This search uses SevenNet-0 in SevenNet to find out at which pressure the lattice parameter c of GaCuSe2 (I-42d) comes to 11.14 Å, within 0.02 Å. Runs can be done only at 0, 2, 4 and 6 GPa, and at no other settings.

First up is 0 GPa, giving 11.25 Å. 4 GPa comes next, because the value is too high and pressure usually shortens the lattice parameters. This run gives 11.03 Å. Using a straight line through the two latest runs, the estimate is about 2.0 GPa. The nearest setting available is 2 GPa. Result: 11.13 Å. After three runs, the target is met at 2 GPa, where the result is 11.13 Å.